The target was a minimum direct gap of 3.32 eV, within 0.08 eV, and the candidates were 10 crystals of space group P2_1/c that contain carbon. I calculated them one at a time with r2SCAN+D3(BJ)-ATM in the unnamed code.

Each candidate's mean atomic mass was known in advance and is given here.

```
candidate      mean atomic mass (u)
H2C3S2                         14.6
ZnH10C10Br4N2                  20.1
H3C4S                          10.4
HC2                             8.3
H4C5                            7.1
H3CF                            6.8
H3C8NOF2                       11.1
SnH20Se2C8Cl4                  15.3
ZnH10C10I4N2                   27.1
ZnH10C10N2Cl4                  13.5
```

Among crystals of space group P2_1/c that contain carbon, earlier results showed mean atomic mass and minimum direct gap mostly moving in opposite directions: a higher mean atomic mass usually meant a smaller minimum direct gap. This guided the choice.

The first candidate was SnH20Se2C8Cl4, and its minimum direct gap came out as 3.08 eV.

The result was below the target, so the next candidate needed a lower mean atomic mass. I chose H2C3S2 (14.6 u), which gave 1.43 eV.

The step to H2C3S2 led away from the target, against expectation, so the mean atomic mass did not tell the whole story. The search continued. Since the value was too low, I went for HC2, with a lower mean atomic mass of 8.3 u. It came out at 2.69 eV.

Too low, so I moved to a lower mean atomic mass and tried H3CF, whose mean atomic mass is 6.8 u. The result was 7.79 eV.

Joining the last two results with a straight line gave about 8.1 u for the mean atomic mass needed. I picked H4C5 (7.1 u), the nearest one left, and got 3.36 eV.

The result was within the tolerance, so the search among the crystals ended here after five runs.